**Which of the crystals of space group P4/mmm that contain carbon has the wanted density?**

The task is to find, among 15 crystals of space group P4/mmm that contain carbon, one with a density of 15.33 g/cm³, within 0.30 g/cm³. Candidates are calculated one after another with LDA in SIESTA.

The mean atomic mass of each candidate is already known and is listed below.

```
candidate,mean atomic mass (u)
MgCoNi2C,43
NbAlC2,36
Mn6InSnC2,59
HfTaC2,96
ZrHfC2,73
TaWC2,97
TaNbC2,74
HfTiC2,63
ZrTiC2,41
TiNbC2,41
ZrNbC2,52
ZrTaC2,74
Zr2CN,52
HfNbC2,74
SrFeCO2,37
```

For crystals of space group P4/mmm that contain carbon, earlier results suggest that the density is mostly higher where the mean atomic mass is higher. We use this as a guide.

First, TiNbC2 is calculated, with a result of 6.59 g/cm³.

Because the last result is too low, the next choice is TaWC2, a crystal with a higher mean atomic mass (97 u). It gives 15.47 g/cm³.

With this result inside the tolerance, the search stops here, after two runs.